**Finding the share of Ga replaced by In at which Al2Ga2AsP3 (Amm2) has the desired volume per atom**

Calculations with PET-OMAD-S, run in UPET, are used to find the share of Ga replaced by In that gives Al2Ga2AsP3 (Amm2) a volume per atom of 21.529 Å³ within 0.100 Å³. Calculations are possible at 0, 25, 50, 75 and 100 % and at no other settings.

Starting at 100 %, the result is 23.387 Å³. The first value, obtained at the extreme setting, exceeds the target. Only one side is left open, and the next run, with 75 %, gives 22.768 Å³. By a linear estimate from the last two runs, the target lies near 25 %. The closest available setting, 25 %, gives 21.522 Å³. The target is 21.529 Å³, and this result falls within the tolerance. The search ends after three runs.